Which of 13 crystals that contain niobium has a mean nearest-neighbour distance of 2.64 Å, within 0.03 Å? The mean nearest-neighbour distance is calculated for one candidate at a time with rSCAN in VASP. The following table lists the candidates with their mean atomic mass, which is known beforehand.

```
candidate	mean atomic mass (u)
Ca2ScNbO6 (P4/mmm)	31.4
TaNbN2 (Pc)	75.5
NbN (I4_1md)	53.5
Ta2NbGe3 (P-3m1)	112.1
NbP (I4_1md)	61.9
Ti3Nb2N5 (R-3m)	39.9
TiNb (CsCl type)	70.4
NbAs (I4_1md)	83.9
Ti3Ta2Nb2N7 (R3m)	56.4
NbW2 (I4/mmm)	153.5
Ta4NbN5 (P-6m2)	88.7
Sr2NbAlO6 (P4/mmm)	39.1
Zr2Hf2NbN5 (R-3m)	70.2
```

Among crystals that contain niobium, a higher mean atomic mass has mostly gone together with a larger mean nearest-neighbour distance in earlier results. The search uses this as a guide.

Starting with Ca2ScNbO6, the calculated mean nearest-neighbour distance is 2.12 Å. The value is too low. We move to a higher mean atomic mass and take Ta4NbN5 (88.7 u), which gives 2.22 Å. The result lies below the target, which points to a higher mean atomic mass. The next candidate is NbW2, with 153.5 u, and it gives 2.75 Å. Because the last result exceeds the target, Ta2NbGe3 is taken next for its lower mean atomic mass of 112.1 u. Its result is 2.61 Å. This crystal is the one that was looked for, so the search ends here.